# Finding a crystal with a given transverse speed of sound among crystals of space group Aem2

The question is which of 9 crystals of space group Aem2 has a transverse speed of sound of 4.12 km/s within 0.10 km/s. To answer it, we calculate the transverse speed of sound with MACE-MPA-0 in MACE, taking the candidates one by one.

Before starting, we list the mean nearest-neighbour distance of each candidate, which is known from earlier calculations.

```
candidate   mean nearest-neighbour distance (Å)
ZnCu2GeTe4                                2.612
AlGa                                      2.521
ZnCdSn2Sb4                                2.724
CuInS2                                    2.361
Zn2GaAgS4                                 2.346
Mg2SiSnN4                                 1.877
MgSnSeC                                   2.263
ScAlGaBN4                                 1.752
AlInAg2Se4                                2.491
```

Within crystals of space group Aem2, earlier results show that a lower transverse speed of sound is mostly found together with a larger mean nearest-neighbour distance, and we let this guide the choice. Beginning with MgSnSeC, we find a transverse speed of sound of 2.46 km/s. To raise the result, a candidate with a smaller mean nearest-neighbour distance is selected: ScAlGaBN4 (1.752 Å), giving 4.45 km/s. A straight line through the last two results puts the target at a mean nearest-neighbour distance of about 1.837 Å. Of the crystals left, Mg2SiSnN4 comes nearest, with 1.877 Å, and it gives 4.05 km/s. Since this is within the tolerance of the target, this crystal is the one we were looking for.